Finding the shear strain between [001] and [100] that gives Pb5Te4S (I4/mmm) a chosen band gap

This section searches for the shear strain between [001] and [100] that brings the band gap of Pb5Te4S (I4/mmm) to 0.45 eV, to within 0.01 eV, using PBE calculations in Quantum ESPRESSO. The choice is limited to 0, +1.12, +2.25 and +3.38 %, since these are the only settings at which runs can be made.

A first run is made at 0 %. It gives 0.50 eV.
The search began at the edge of the available settings, where the result came out too high. This leaves one direction open, and the run with +1.12 % gives 0.45 eV.
This is within the tolerance of the target, so the search ends after two runs.